The question is which share of Ta replaced by Nb brings the Debye temperature of Ta3Al2W3 (R32) to 350.95 K, within 2.00 K. It is answered by PET-OMAD-S calculations carried out with UPET 0.3.1. Runs are available at 0, 33.3, 66.7 and 100 % and at no intermediate or further settings.

Starting at 0 %, the calculated value is 328.67 K. The first run used a setting at one end of the available range, and the result was too low. Only settings on one side are therefore left, and 33.3 % was run next. It gave 338.96 K.

A straight line through the last two runs reaches the target at about 72 %. The nearest available setting is 66.7 %, which gives 349.75 K. Since this is close enough to 350.95 K, the search is complete.